The question addressed was at what biaxial strain in the (001) plane the volume per atom of Cs2TaNbO6 (Pmm2) would be 17.268 Å³, with a tolerance of 0.020 Å³. It was answered by a series of PET-MAD-S 1.6+D3(BJ) calculations in UPET 0.3.1. Only the settings -3.6, -2.4, -1.2 and 0 % were accessible to the calculations.

Starting at −2.4 %, the calculation gave a value of 17.474 Å³. The current value was too high, and because stretching a crystal usually gives it more volume, the search turned to the side this implied. At −3.6 % the result was 17.281 Å³. This value satisfied the tolerance set for the target, and the search finished after two runs in total.